### Finding a target band gap among crystals that contain phosphorus

The task was to find a crystal with a band gap of 1.443 eV, within 0.050 eV, among 11 crystals that contain phosphorus. Calculations used PBEsol in FLEUR, one crystal after another.

We already had the mean atomic mass of all candidates. Here it is.

| candidate | structure | mean atomic mass (u) |
|---|---|---|
| Sb2PIO | P4/nmm | 83.48 |
| Hg2PF | R3m | 112.79 |
| Mn2AsP | P-6m2 | 53.94 |
| AlGa3As2P2 | Pm | 55.99 |
| Al3Sb2P | I-4m2 | 59.24 |
| AlP | zinc blende | 28.98 |
| Al2GaAs2P | I-4m2 | 50.75 |
| Ag2PSe | R-3m | 81.42 |
| AlIn3P4 | Amm2 | 61.92 |
| In2SbP | P4/mmm | 95.59 |
| Al4As3P | I-42m | 45.46 |

We relied on a trend seen in crystals that contain phosphorus. Where the mean atomic mass was higher, the band gap was mostly smaller. The next candidate was picked on that basis.

First came AlIn3P4. Its band gap was 1.048 eV.

That was too low. So a crystal with a lower mean atomic mass came next: Al4As3P, with 45.46 u. It gave 1.246 eV.

The linear estimate gave a mean atomic mass of about 29.08 u. AlP, at 28.98 u, was the nearest candidate left. Its result was 1.451 eV.

This was the crystal we were looking for. The search stopped.